A value of the share of Si replaced by Sn is looked for at which the Debye temperature of Si (diamond) lies within 20.0 K of 189.7 K. The calculations are done in SIESTA with WC. It should be kept in mind that runs are possible at 0, 37.5, 50, 75 and 100 % and at no other settings.

To begin with, a calculation is made at 0 %. It gives 621.4 K. A value that is too high was found at the first setting, which lies at the edge of the available range. All remaining candidates are on one side of it. 37.5 % is therefore chosen, and the result is 358.5 K. If a straight line is drawn through the last two results, the target is reached at about 62 %. The run is made at the nearest available setting, 50 %, and gives 316.4 K.

The target has not yet been reached, although the last step went the right way. A run further on, at 75 %, gives 241.1 K. A linear estimate from the last two runs puts the target at about 92 %. Since the nearest setting that can be used is 100 %, the next run is made there. It gives 198.1 K. The result is close enough to the target, 189.7 K, and no further runs are needed. In total, five runs were made.

For reference, every run made so far is given below, in order.

| share replaced (%) | elastic Debye temperature (K) |
|---|---|
| 0 | 621.4 |
| 37.5 | 358.5 |
| 50 | 316.4 |
| 75 | 241.1 |
| 100 | 198.1 |